# Progress on finding the strain along [001] under uniaxial stress that gives ScAlGa4N6 (Cm) the wanted volume per atom

The question for this part of the work was at what strain along [001] under uniaxial stress the volume per atom of ScAlGa4N6 (Cm) comes to 11.67 Å³, within 0.01 Å³. We answered it with r2SCAN calculations in the unnamed plane-wave code. The calculations could only be carried out at -3.6, -2.4, -1.2 and 0 %, so the answer has to be read from these settings.

Our starting point was 0 %, where the calculation gave 11.69 Å³.

The value obtained so far was too high, and since stretching a crystal usually gives it more volume, the search moved to -1.2 %, which gave 11.63 Å³.

With the neighbouring settings -1.2 % and 0 % bracketing the target of 11.67 Å³ but neither result within the tolerance, the search concluded without success. Of the two, 0 % came nearest, at 11.69 Å³. Linear interpolation between them gives an estimate of about -0.4 %.